### Finding the strain along [0001] under uniaxial stress that gives TiSiC2 (P3m1) a desired transverse strain

The aim here is to find the strain along [0001] under uniaxial stress at which TiSiC2 (P3m1) has a transverse strain of -0.148 % to within 0.030 %. We address this with PBEsol in VASP. Runs are available at -1, -0.5, +0.5 and +1 % and at no other settings.

Our first calculation was done at -0.5 %. It yields 0.143 %. The value so far is too high. Since a crystal that is stretched in one direction usually shrinks across it, the next run moved to +0.5 %, which gave -0.142 %. The result falls within the tolerance, so this setting is the one we keep.